SrTi2SnS6 (P4/mmm): lattice parameter c against pressure

Runs with PBEsol in VASP 6.6.1 are used to find the pressure at which SrTi2SnS6 (P4/mmm) reaches a lattice parameter c of 9.24 Å. A deviation of up to 0.01 Å is accepted. We can run at 0, 2, 4 and 6 GPa. No other settings are possible.

At 0 GPa, the first run yields 9.40 Å.

So far the result is too high. Since pressure usually shortens the lattice parameters, the next run uses 4 GPa. The result is 9.26 Å.

The direction was right, the step too short. So we continue to 6 GPa. The result is 9.20 Å.

The search ends without a match. Settings 4 GPa and 6 GPa are neighbours, and 9.24 Å falls between their results. Neither lies within the tolerance. Closest is 4 GPa, which gives 9.26 Å. Interpolating between the two results gives about 4.7 GPa.